Which biaxial strain in the (10-10) plane brings the density of ZrTiN2 (P-6m2) to a set value?

At which biaxial strain in the (10-10) plane does the density of ZrTiN2 (P-6m2) reach 6.41 g/cm³, within 0.01 g/cm³? You answer this with LDA calculations in VASP. For this task, you pick your runs from 0, +1, +2 and +3 % and from nothing else.

The first run, at 0 %, gives 6.69 g/cm³. The current value is too high. From physics we know that stretching a crystal usually lowers its density, so +2 % is the sensible next choice. It yields 6.50 g/cm³.

A straight line through the last two runs reaches the target at about +2.9 %. The nearest available setting is +3 %, which gives 6.41 g/cm³. That meets the target within the tolerance. The search ends here, after three runs.